## A search among crystals that contain niobium for a given density

Among 13 crystals that contain niobium, one with a density of 11.5 g/cm³, within 0.4 g/cm³, is sought. Calculations with PET-OMat-S in UPET 0.3.1 are run one candidate at a time.

The following table lists the candidates with their mean atomic mass, known beforehand.

| candidate | structure | mean atomic mass (u) |
|---|---|---|
| Nb6PdPt | P4/mmm | 107.37 |
| Nb3VC2 | P3m1 | 58.95 |
| Ca3NbVO8 | Cm | 30.16 |
| Nb3Ir | Pm-3n | 117.73 |
| Ta2NbWMo2 | Cmm2 | 138.42 |
| NbV2Zn | Ama2 | 65.04 |
| NbIrSi | Pnma | 104.40 |
| TaNbS5 | Imma | 62.02 |
| NbPt | Pmma | 143.99 |
| TiNbSiC | R3m | 45.22 |
| TaNbZnO6 | P4_2nm | 48.36 |
| Zr2Nb3C2N3 | R3m | 52.72 |
| Nb4VSe8 | P6_3/mmc | 81.10 |

We choose candidates using a trend in earlier results for crystals that contain niobium. In these, the density is mostly higher when the mean atomic mass is higher. The first candidate is Zr2Nb3C2N3. Its density comes out at 7.5 g/cm³. Too low. A crystal with a higher mean atomic mass is next. NbIrSi has 104.40 u and gives 11.5 g/cm³. This matches the target of 11.5 g/cm³. The search stops with this crystal.